We want to find the pressure at which V2CdO6 (Fm-3m) has a mean nearest-neighbour distance of 1.9082 Å, give or take 0.0030 Å. To get there, we run MACE-MPA-0 in MACE. The runs are limited to 0, 5, 10, 15 and 20 GPa, with nothing in between.

We start at 15 GPa and get 1.9210 Å. So far the result is too high. The physics helps here: pressure usually brings the atoms closer together. Following that, we pick 20 GPa, which comes out at 1.9087 Å. This result meets the target within the tolerance, and with two runs made, we're finished.